Which biaxial strain in the (001) plane gives BaCu2Se2 (I4/mmm) the minimum optical phonon frequency we want?

At which biaxial strain in the (001) plane does the minimum optical phonon frequency of BaCu2Se2 (I4/mmm) reach 61 cm⁻¹, within 1 cm⁻¹? We answer this with PBEsol calculations in VASP 6.6.1. The available runs cover -1.5, -1, -0.5 and 0 %, and no other settings.

Starting at 0 %, we obtain 50 cm⁻¹.

With −1 %, the next run gives 61 cm⁻¹. This is the only direction left, because the first run used the last setting at one end of the range and its value was too low.

That meets the target of 61 cm⁻¹ within the tolerance, and the search ends.